At which biaxial strain in the (100) plane does the minimum direct gap of AlGa5N6 (Cm) reach 2.7 eV, within 0.1 eV? Calculations with HSE06@PBE in GPAW answer this. The structures used here were relaxed with PBE before these calculations were made. Only the values 0, +1.5, +3 and +4.5 % can be sampled in the calculations.

We start at 0 %. The result is 3.3 eV. Run one used the outermost setting, and the value came out too high. The remaining settings are all on one side. The search moved to +3 %. This run gave 2.7 eV. This meets the target of 2.7 eV within the tolerance. The search ends.